### Setting the mean nearest-neighbour distance of ZnSiN2 (R-3m) by shear strain between [0001] and [11-20]

At which shear strain between [0001] and [11-20] does the mean nearest-neighbour distance of ZnSiN2 (R-3m) reach 1.981 Å, within 0.001 Å? PBEsol calculations in Quantum ESPRESSO answer this. No setting other than 0, +1.8, +3.6 and +5.4 % can be run.

At 0 %, the first run yields 1.984 Å. Starting from an end of the range gave a value that was too high. All remaining settings lie on one side, and +3.6 % is next. The result is 1.969 Å. The target sits between the runs at 0 % and +3.6 %. The run at +1.8 % in between gives 1.977 Å. Between 0 % and +1.8 % the result crosses 1.981 Å, yet neither setting falls within tolerance. The nearer of the two is 0 %, giving 1.984 Å. Interpolating linearly between them gives about +0.8 % for the target.